The minimum direct gap of 9 crystals that contain aluminium is not yet known. One with 3.67 eV, within 0.20 eV, is wanted. They are calculated one at a time with TPSS in VASP. The structures were relaxed with r2SCAN before these calculations. For all candidates the mean atomic mass is known in advance.

| candidate | mean atomic mass (u) |
|---|---|
| AlGa2InSb4 (Pmm2) | 96.0 |
| AlBO3 (R-3c) | 17.2 |
| AlB2Sb3 (C222_1) | 69.0 |
| SrZrAl2O6 (R32) | 32.9 |
| AlGa3InAs4P (Cm) | 68.2 |
| AlB3P2N2 (Cm) | 18.7 |
| Al3GaSb4 (Cc) | 79.7 |
| AlPO4 (P6_422) | 20.3 |
| Al8SbAs7 (Pm) | 53.9 |

In crystals that contain aluminium, mean atomic mass and minimum direct gap mostly move in opposite directions, according to earlier results. So a higher mean atomic mass points to a smaller minimum direct gap. This guides the choice.

First comes AlGa3InAs4P, with a minimum direct gap of 0.70 eV. The result lies below the target. Next is SrZrAl2O6, with a lower mean atomic mass of 32.9 u. It gives 3.66 eV. This crystal is the one sought. No further candidates need checking.